Which isotropic strain brings TiC (rock salt) to the wanted pressure

You wanted to know at which isotropic strain TiC (rock salt) has a pressure of −9.9 GPa, to within 0.3 GPa. I ran PBE in the unnamed code at several settings to find out. Only -1.24, +1.33, +1.45 and +5.04 % are available as settings for these runs.

Starting at +1.33 %, the calculation gave −9.2 GPa.

With the current value too high, and given that compressing the lattice raises the pressure, the sensible next step was +1.45 %. It produced −9.9 GPa.

With that, the target of −9.9 GPa is met within the tolerance, and the search is done.